### Searching crystals of three elements for a target volume per atom

The question is which of 9 crystals of three elements comes within 0.700 Å³ of a volume per atom of 20.477 Å³. Calculations with LDA in CP2K check one candidate at a time.

For every candidate, the mean atomic mass is known in advance:

```
candidate  structure  mean atomic mass (u)
GeSnTe2       P4/mmm                   112
TiSn3S8         R-3m                    55
ZrTi3Si8        C222                    38
PbSnS2        P4/mmm                    98
AlBN2         Pmc2_1                    16
HgZnTe2         P3m1                   130
ScBiTe3          R3m                   127
In8Se7S         P3m1                    94
Zn7Se3S4         R3m                    59
```

For crystals of three elements, earlier results link a higher mean atomic mass to a larger volume per atom in most cases. The search uses this to pick candidates. The search begins with ZrTi3Si8, whose volume per atom is 14.164 Å³. The result falls short of the target. We move to a higher mean atomic mass and pick Zn7Se3S4 (59 u), which gives 20.007 Å³. That is within the tolerance, so this crystal is the one sought. The search stops here.